Locating a crystal with a chosen Fermi velocity among crystals of space group P2/m

This protocol describes a search through 11 crystals of space group P2/m for a Fermi velocity of 3.378 ×10⁵ m/s, within 0.100 ×10⁵ m/s. The candidates are calculated one by one with the unnamed code at the PBE level. We begin from values obtained in earlier calculations. The mean nearest-neighbour distance of each candidate is shown below.

| candidate | mean nearest-neighbour distance (Å) |
|---|---|
| NbVW2 | 2.72 |
| Al2CuAg | 2.70 |
| MnFe2Co | 2.44 |
| TiTaAl2 | 2.84 |
| TiTaAg2 | 2.85 |
| ReW3 | 2.73 |
| Fe2NiPt | 2.60 |
| Ti2SiGe | 2.62 |
| MnFe2Ni | 2.47 |
| TiTaRu2 | 2.66 |
| Fe2NiAu | 2.61 |

The choice is guided by earlier results for crystals of space group P2/m. In those, crystals with a larger mean nearest-neighbour distance mostly show a higher Fermi velocity.

1. For MnFe2Ni, the first candidate, the Fermi velocity is 2.272 ×10⁵ m/s.
2. We are below the target and go to a larger mean nearest-neighbour distance: the calculation for Fe2NiPt, with a mean nearest-neighbour distance of 2.60 Å, yields 3.109 ×10⁵ m/s.
3. The result is below the target. We therefore choose a candidate with a larger mean nearest-neighbour distance, namely Fe2NiAu (2.61 Å), and obtain 3.390 ×10⁵ m/s.

The search is complete: this is the crystal we were after, found after three runs.